Among 9 crystals that contain silicon, we look for one with a Fermi velocity of 3.35 ×10⁵ m/s, within 0.30 ×10⁵ m/s. We calculate candidates one by one with r2SCAN+rVV10 in VASP 6.6.1. All structures here are relaxed beforehand with rev-vdW-DF2. The mean atomic mass is known for all candidates. The table collects it.

```
candidate  structure  mean atomic mass (u)
CaSiN2         P-6m2                    24
BaSiN2         P-6m2                    48
ZnSiN2         P-6m2                    30
InCuSi          I4mm                    69
SiSnAsP          R3m                    63
SrSiN2         P-6m2                    36
NbSiSnC          R3m                    63
SiPbAsP          R3m                    85
SiSnPbC         Pmm2                    92
```

Earlier results for crystals that contain silicon show that those with a higher mean atomic mass mostly have a higher Fermi velocity. We use this to guide the choice.

Our first choice, SrSiN2, yields 5.02 ×10⁵ m/s. Since the value lies above the target, we move to a lower mean atomic mass and take CaSiN2, at 24 u. It yields 3.23 ×10⁵ m/s. This is the crystal we are looking for, so the search stops here.